The task is to find the pressure at which MnCoS (half-Heusler) has a density of 6.392 g/cm³, to within 0.010 g/cm³. I use PBEsol in VASP for the runs. In this workflow I am limited to the settings 0, 1.5, 3 and 6 GPa.

My first run is at 0 GPa and gives 6.337 g/cm³. So far the result has been too low. Pressure raises the density, which is why I chose 1.5 GPa for the next run. The result was 6.395 g/cm³. The value is within the tolerance, which completes the search in two runs.